Which pressure gives MnNi (CsCl type) the maximum atomic spin moment we want?

At which pressure does the maximum atomic spin moment of MnNi (CsCl type) reach 3.38 μB, to within 0.01 μB? Calculations with PBE in GPAW can answer that. The search is confined to 0, 4, 8 and 16 GPa, as these are the only settings at which runs can be made.

The first run, at 0 GPa, gives 3.43 μB. With the first run at a limit of the range and its value too high, the remaining candidates all lie on one side. Trying 8 GPa next gives 3.35 μB. By a linear estimate from the last two runs, the target lies near 5.0 GPa. The run at 4 GPa, the nearest setting available, gives 3.38 μB. This run at 4 GPa gives 3.38 μB, close enough to 3.38 μB. The search took three runs.